Sought: which of 9 crystals that contain cobalt has a formation energy of -2.64 eV/atom, within 0.07 eV/atom. The formation energy is calculated with PBE+U in VASP, one candidate at a time. For guidance, the already known mean atomic mass of every candidate is tabulated below.

| candidate | structure | mean atomic mass (u) |
|---|---|---|
| RbCo2Ag7O6 | C2/m | 65.90 |
| Zn3FeCo3O8 | C2/m | 37.12 |
| EuCo2C2 | I4/mcm | 58.77 |
| Ca3Co3B4O12 | R3 | 24.19 |
| RbCoGeO4 | P2_1 | 40.15 |
| ZnCo5O8 | F-43m | 34.86 |
| Na3Co2O4 | Cmcm | 27.87 |
| Li2VCo3O8 | R-3m | 26.40 |
| GdCo4C | P6/mmm | 67.50 |

Earlier results for crystals that contain cobalt show that those with a higher mean atomic mass mostly have a higher formation energy. This was used to guide the choice.

A first calculation, for Li2VCo3O8, gives -1.83 eV/atom. The result is too high, so a crystal with a lower mean atomic mass is taken next: Ca3Co3B4O12, with 24.19 u. It gives -2.64 eV/atom. The target of -2.64 eV/atom is met by this crystal. The search is complete after two runs.